For Sr2GaSbO6 (Fm-3m), the biaxial strain in the (110) plane is changed until the volume per atom is 11.954 Å³, within 0.030 Å³. All runs are done with PET-MAD-S 1.6+D3(BJ) in UPET 0.3.1. Only the values -1, 0, +1 and +2 % can be sampled in the calculations.

A first run at +1 % yields 12.290 Å³.

The value so far is too high. We know that stretching a crystal usually gives it more volume. The next run therefore used −1 %. It gave 11.948 Å³. This is within the tolerance of the target. The search ends here.